Our target is a lattice parameter c of 15.0603 Å for TaNbS5 (Imma), with a tolerance of 0.0100 Å. The setting we vary is the pressure, and each run uses PET-OMat-S in UPET 0.3.1. Only the settings 0, 0.5, 1, 1.5 and 2 GPa can be used for runs.

At 0 GPa, the first calculation gives 15.1875 Å. So far the result is too high, and pressure usually shortens the lattice parameters. The search therefore moves to 0.5 GPa, on the side that corrects this, and obtains 15.1256 Å.

The linear estimate from the last two runs is about 1.03 GPa, so the next run is at 1 GPa, the nearest available setting. It gives 15.0663 Å. With that, the target is reached within the tolerance and the workflow stops.